### Finding a crystal with a given Young's modulus among crystals that contain tin

Which of 13 crystals that contain tin has a Young's modulus of 125 GPa, within 4 GPa? We calculated the Young's modulus with MACE-MPA-0 in MACE, one candidate at a time.

The table below lists the mean nearest-neighbour distance of each candidate from earlier calculations.

```
candidate       structure  mean nearest-neighbour distance (Å)
Li4Mg2SiSn           Cmm2                                2.728
Sn4Se5S3               Cm                                2.664
CdSnPb2Se4            R3m                                3.003
AgPdSn8              C222                                2.836
AlNi6Sn2            P-62m                                2.459
Li8Cd4Pd3Sn         Pm-3m                                2.735
MnRu2Sn           Heusler                                2.706
Mg2Sn        antifluorite                                2.933
Cu3AgAu2Sn2          Amm2                                2.796
CsKSnCl6            F-43m                                2.749
PdPt5Sn8             P2/m                                2.745
CdSnO3               C2/m                                2.075
AgPd2Sn              Pmm2                                2.831
```

For crystals that contain tin, earlier results show that the Young's modulus is mostly lower where the mean nearest-neighbour distance is larger. The search made use of this.

For Mg2Sn, the first candidate, the Young's modulus is 56 GPa. To raise the result, we chose Sn4Se5S3, whose mean nearest-neighbour distance is smaller (2.664 Å). This gives 52 GPa. The result for Sn4Se5S3 runs against the expected trend. So the mean nearest-neighbour distance does not fully determine the outcome. To raise the result, we chose AlNi6Sn2, whose mean nearest-neighbour distance is smaller (2.459 Å). This gives 124 GPa. It is therefore the crystal we were looking for. The search took three runs.